Here the question is which of 12 crystals of space group I4/mmm reaches a transverse speed of sound of 2.30 km/s, within 0.09 km/s. We answer it by calculating one candidate after another with PET-OMAD-S in UPET.

Earlier calculations supply the mean nearest-neighbour distance for all candidates, and the table below lists them.

| candidate | mean nearest-neighbour distance (Å) |
|---|---|
| LaRu2As2 | 2.594 |
| SrAg2Si2 | 2.629 |
| CaRh2Ge2 | 2.578 |
| SrAu2Si2 | 2.640 |
| NbPd3 | 2.743 |
| TaNi3 | 2.538 |
| CaFe2As2 | 2.452 |
| CrRe2MoO12 | 1.835 |
| Y2Sc3N5 | 2.256 |
| SrCu2Si2 | 2.559 |
| Hf2TaC3 | 2.243 |
| Al4Ag3 | 2.802 |

Among crystals of space group I4/mmm, a larger mean nearest-neighbour distance mostly goes with a lower transverse speed of sound, as earlier results show. The search uses this to pick candidates.

A calculation for Hf2TaC3, the first candidate, yields 3.57 km/s. Too high, so we pick a crystal with a larger mean nearest-neighbour distance. The choice is CaRh2Ge2, at 2.578 Å, which gives 2.66 km/s. A straight line through the last two results puts the target at a mean nearest-neighbour distance of about 2.711 Å. Of the candidates left, NbPd3 comes nearest with 2.743 Å, and it gives 2.78 km/s. Contrary to the rule of thumb, NbPd3 takes the result further from the target. The mean nearest-neighbour distance evidently does not decide everything, and we continue. To bring the result down, the next candidate is Al4Ag3, whose mean nearest-neighbour distance of 2.802 Å is larger. It gives 2.30 km/s. This crystal is the one the search looks for, so the search ends.